## Selecting by density among crystals of space group P2_1/c

In this section I look among 15 crystals of space group P2_1/c for one whose density is 5.0 g/cm³, to within 0.2 g/cm³. Each candidate was calculated in turn with MACE-MPA-0+D3(BJ), using MACE.

The candidates and their known mean atomic masses are as follows.

| candidate | mean atomic mass (u) |
|---|---|
| LiScTe4 | 94 |
| NaHSeO4 | 24 |
| NaHSO4 | 17 |
| NaTeHO4 | 31 |
| Ba2TaBiO6 | 76 |
| SbAsO3 | 49 |
| As2S3 | 49 |
| PtI2 | 150 |
| TiO2 | 27 |
| BaCaO4 | 40 |
| Ca2SiO4 | 25 |
| AuCl3 | 76 |
| ZrO2 | 41 |
| HfO2 | 70 |
| AlH3O3 | 11 |

Earlier results for crystals of space group P2_1/c show that those with a higher mean atomic mass mostly have a higher density. I use this to guide the choice of the next candidate. For NaHSeO4, the first candidate, I obtain 3.0 g/cm³. Since the value falls short of the target, the next candidate should have a higher mean atomic mass. I chose SbAsO3 (49 u) and obtained 4.9 g/cm³. This crystal is the one sought, and two runs were enough to find it.